This section looks for a crystal among 16 crystals of three elements whose lattice thermal conductivity at 300 K is 77.3 W/(m K), give or take 0.9 W/(m K). Candidates are calculated one by one with PBEsol in VASP 6.6.1.

Each candidate's transverse speed of sound has been calculated before, and the values are gathered here.

| candidate | transverse speed of sound (km/s) |
|---|---|
| RbLuSe2 (R-3m) | 2.053 |
| CdCN2 (R-3m) | 2.241 |
| LaPtSb (half-Heusler) | 1.836 |
| Zr2N2O (I4/mmm) | 3.002 |
| RbLaS2 (R-3m) | 2.394 |
| MgCdS2 (P-4m2) | 2.245 |
| LiZnSb (half-Heusler) | 2.376 |
| Cd2TeSe (I-42d) | 1.596 |
| CsKS (P4/nmm) | 1.536 |
| Sr2BrN (R-3m) | 2.536 |
| K3TeF (Pm-3m) | 2.220 |
| ZnCd2Te3 (P3m1) | 1.677 |
| NbGaO4 (I-4m2) | 3.059 |
| Li8SeS3 (Pm-3m) | 3.945 |
| B2PN (Pmn2_1) | 7.960 |
| SrSb2O6 (P-31m) | 2.970 |

Earlier work on crystals of three elements suggests a helpful rule for them: where the transverse speed of sound is higher, the lattice thermal conductivity at 300 K is mostly higher as well. This guides the choice.

We begin with LiZnSb, whose lattice thermal conductivity at 300 K comes out as 5.0 W/(m K).

Too low, so a higher transverse speed of sound is called for. The next choice is B2PN, at 7.960 km/s, and it yields 77.6 W/(m K).

That settles it: this is the crystal the search set out to find.